## How the biaxial strain in the plane normal to [001] can bring CsPbBr3 (cubic perovskite) to a wanted pressure

To find out at which biaxial strain in the plane normal to [001] the pressure of CsPbBr3 (cubic perovskite) equals −0.7 GPa to within 0.1 GPa, a series of LDA calculations was run in the unnamed plane-wave code. Only the settings +0.6, +1.8, +2.4 and +3 % were available for the runs.

A first run was made at +0.6 % and gave −0.3 GPa.

It is known that stretching a crystal lowers the pressure in it. As the current value was too high, this pointed towards +2.4 %, and that run returned −0.9 GPa.

A straight line through the last two runs reaches the target at about +1.80 %, so the next run was made at the nearest available setting, +1.8 %, which gives −0.7 GPa.

This is close enough to the target of −0.7 GPa, so the search ended after three runs.

The table below lists all of the runs described above, in the order in which they were carried out.

```
strain (%)  pressure (GPa)
0.6                   −0.3
2.4                   −0.9
1.8                   −0.7
```